Searching among crystals that contain tungsten for a given minimum direct gap

To find a minimum direct gap of 5.89 eV, within 0.10 eV, among 11 crystals that contain tungsten, we calculate the minimum direct gap of single candidates in turn, with HSE06 in the unnamed plane-wave code.

The formation energy of each candidate is known from earlier calculations and is listed below.

| candidate | formation energy (eV/atom) |
|---|---|
| CdWS4 (I4_1/a) | -0.4435 |
| AlWS4 (C2/m) | -0.7033 |
| WMoSe6 (P4/n) | -0.1715 |
| WMoS6 (P4/n) | -0.3729 |
| CaWO4 (I4_1/a) | -2.6665 |
| W2SO5 (P4mm) | -1.7618 |
| WSi3O8 (Immm) | -2.3380 |
| Sr2ZnWO6 (I4/m) | -2.5020 |
| MgWO4 (P2/c) | -2.4531 |
| BaW2S6 (C2/m) | -0.9008 |
| AlWO4 (C2/m) | -2.5172 |

To choose the next candidate, we use a trend seen in earlier results for crystals that contain tungsten: where the formation energy is higher, the minimum direct gap is mostly smaller.

1. Starting with Sr2ZnWO6, we obtain 4.81 eV.
2. We fall short of the target, so the next candidate is CaWO4, with a lower formation energy of -2.6665 eV/atom. Its result is 5.83 eV.

This is the crystal we were looking for, and the search ends here after two runs.